The aim was to find which of 11 crystals that contain bismuth has a mean nearest-neighbour distance of 3.0402 Å to within 0.0400 Å. Candidates were calculated one after another with GPAW at the r2SCAN level. The candidates are listed below together with their known mean atomic mass.

| candidate | structure | mean atomic mass (u) |
|---|---|---|
| Cs3BiBr6 | Fm-3m | 109 |
| TaSn2BiO6 | Fm-3m | 72 |
| Bi2Se | P-3m1 | 166 |
| KRu2BiO6 | P4/mmm | 55 |
| YBi | CsCl type | 149 |
| Al2BiAs | P3m1 | 84 |
| BiSbTe2Se | Cm | 133 |
| CuBiNF | P3m1 | 76 |
| PtBi | NiAs type | 202 |
| Ag3Bi2SbTe6 | P-3m1 | 136 |
| Bi2O3 | P-42_1c | 93 |

For crystals that contain bismuth, earlier results indicate that the mean nearest-neighbour distance is mostly larger when the mean atomic mass is higher. This relation was applied in selecting the candidates.

Initially, Bi2O3 was calculated, and its mean nearest-neighbour distance was found to be 2.1077 Å. Since the value fell short of the target, Bi2Se, with a higher mean atomic mass of 166 u, was calculated next, yielding 3.0112 Å. Agreement within the tolerance was thereby obtained, and the search among the crystals was ended after two runs.